## Locating the share of Si replaced by Al that yields a desired lattice parameter b for Co2NiPtSi4 (Pm)

At which share of Si replaced by Al does the lattice parameter b of Co2NiPtSi4 (Pm) reach 3.27 Å, within 0.01 Å? We answer this with r2SCAN calculations in VASP. Only the settings 0, 6.25, 12.5 and 25 % are admissible for the calculations.

The search begins at 6.25 %, with a result of 3.30 Å. This is too high, and one run does not show which direction lowers it. A second run at 0 % gives 3.34 Å.

Linear estimation from the two latest runs gives about 10.9 %. The nearest available setting is 12.5 %, which returns 3.27 Å. The search is complete after three runs, since this value matches the target within the tolerance.